**Finding the pressure that gives Y2GaInS6 (P-6m2) a target minimum direct gap**

For Y2GaInS6 (P-6m2), we search for the pressure that gives a minimum direct gap of 0.48 eV within 0.01 eV, using PBEsol in GPAW. A run is possible at 0, 1.5, 3, 4.5 and 6 GPa, and at no setting in between or beyond.

Starting at 0 GPa, the calculation gives 0.38 eV. A value that is too low at the outermost setting leaves only one direction open. The search therefore tries 3 GPa next and obtains 0.48 eV. The target, 0.48 eV, is reached within the tolerance, and the search stops.